Here we ask which of 12 crystals of two elements comes within 0.30 eV of a band gap of 5.13 eV. Calculations with HSE06 in VASP 6.6.1 are run for one candidate after another. For the geometry, we relied on structures that had already been relaxed with PBEsol. The table below lists the mean atomic mass of each candidate, which is already known.

```
candidate,structure,mean atomic mass (u)
InSe,NiAs type,96.90
WS3,P-42_1m,70.00
YN,rock salt,51.46
YCo2,cubic Laves,68.92
ZrO2,rutile,41.07
SiO2,Pnma,20.03
SiGe,P-3m1,50.36
ScF3,R-3c,25.49
WP,I4_1md,107.41
Nb2S5,Pmmn,49.44
LaTe,rock salt,133.25
AgCl,rock salt,71.66
```

Earlier results for crystals of two elements show that those with a higher mean atomic mass mostly have a smaller band gap. We use this to guide the choice among the candidates. Starting with SiO2, we find a band gap of 7.35 eV. The value lies above the target, so we turn to ZrO2, whose mean atomic mass of 41.07 u is higher. It comes out at 5.29 eV. With that, this crystal meets the target of 5.13 eV, and no further candidates need checking.